The question is at which pressure the lattice parameter b of B2PN (Amm2) reaches 2.8262 Å, within 0.0006 Å. I answer it with r2SCAN+D3(BJ) calculations in VASP 6.6.1. The set of settings I can compute is fixed to 0, 1, 2 and 3 GPa, and no other setting can be checked.

I start at 0 GPa. The result is 2.8310 Å.

The last run left the value too high. Given that pressure usually shortens the lattice parameters, the next setting should be 2 GPa. With it I get 2.8223 Å.

Drawing a straight line through the last two runs puts the target at roughly 1.1 GPa. I take 1 GPa, the nearest available, and get 2.8265 Å.

With this the target is met, and I close the search after three runs.

The following table records each of the runs above, in the order in which they were made.

```json
[
  {"pressure (GPa)": 0, "b (Å)": 2.8310},
  {"pressure (GPa)": 2, "b (Å)": 2.8223},
  {"pressure (GPa)": 1, "b (Å)": 2.8265}
]
```